Sought: the pressure that gives ReO3 (ReO3 type) a change in volume per atom of −6.50 %, within 0.20 %. All runs were made with PBEsol in CP2K. No settings other than 5, 10, 15 and 20 GPa were considered in the calculations.

First, a run at 5 GPa is performed, giving −1.83 %. A value that was too high was obtained in the first run, which used one of the two extreme settings. The remaining candidates all lay on one side, and 15 GPa was taken next. The result was −5.01 %.

The target is estimated at about 19.7 GPa by a straight line through the two latest runs. The nearest setting that can be used is 20 GPa, and it gives −6.41 %. This value lies within the tolerance, so the search was concluded after three runs.